Using MACE-MPA-0 in MACE 0.3.16, we searched for the strain along [111] under uniaxial stress giving a volume per atom of 20.623 Å³ for Si (diamond), to within 0.020 Å³. Runs were possible only at -1.6, -0.8, 0, +0.8 and +1.6 %.

The search began at 0 %, with a result of 20.430 Å³. Because stretching a crystal usually gives it more volume, and the value so far was too low, we moved to +0.8 %. It gave 20.531 Å³. Following a straight line through the previous two runs to about +1.53 %, we ran at the nearest setting, +1.6 %, and obtained 20.633 Å³. The value was within the tolerance, which ended the search.

The runs are listed below in the order in which they were done.

```
strain (%)  volume per atom (Å³)
0                         20.430
0.8                       20.531
1.6                       20.633
```